Here the goal is a volume per atom of 20.73 Å³ for HfTiSe4 (P-4m2), within 0.08 Å³, and the setting to vary is pressure. All runs use PBEsol in VASP 6.6.1. Keep in mind that calculations could only be done for 0, 2, 4 and 6 GPa.

Starting at 0 GPa, the result is 21.78 Å³. So far the result is too high, and pressure lowers the volume per atom. That points to 4 GPa, and running it gave 20.89 Å³. Still short of the target after a step the right way, so the run goes on to 6 GPa. It gives 20.51 Å³. Since 4 GPa and 6 GPa are adjacent settings and their results straddle 20.73 Å³ without either landing within tolerance, there is nothing more to try. The nearest is 4 GPa, giving 20.89 Å³. Drawing a straight line between the two gives about 4.8 GPa.